### Screening crystals that contain hafnium for a target effective electron mass

Using vdW-DF-cx in SIESTA 5.4.2, we look for a crystal with an effective electron mass of 0.30 mₑ, within 0.02 mₑ, among 10 crystals that contain hafnium. The candidates are calculated one by one. The crystal structures had been relaxed with PBE before these calculations. From earlier calculations we already know the band gap of every candidate. Here they are:

| candidate | structure | band gap (eV) |
|---|---|---|
| BaCaHf2O6 | P4/mmm | 3.52 |
| HfGe3O8 | Immm | 1.13 |
| HfTiCd2O6 | I4/m | 1.41 |
| Hf3TiS8 | P-4m2 | 0.33 |
| Zr3HfO8 | P-4m2 | 4.04 |
| HfCd2PbO6 | I4/m | 0.58 |
| Hf2In2O7 | C2/m | 2.53 |
| ZrHfSnO6 | P3m1 | 2.33 |
| Sr2CaHf2O7 | I4mm | 3.52 |
| HfTiPb2O6 | P4/mmm | 1.69 |

Among crystals that contain hafnium, earlier results show the effective electron mass mostly rising with the band gap: a larger band gap usually means a larger effective electron mass. This guides the search. The first candidate is Zr3HfO8, and its effective electron mass comes out as 0.85 mₑ. The result is above the target. We therefore pick a crystal with a smaller band gap, HfGe3O8 (1.13 eV), and get 0.24 mₑ. The last two results, joined by a straight line, point to a band gap of about 1.42 eV. Among those left, HfTiCd2O6 is closest at 1.41 eV. It gives 0.29 mₑ. That meets the target of 0.30 mₑ within the tolerance, so this is the crystal we wanted.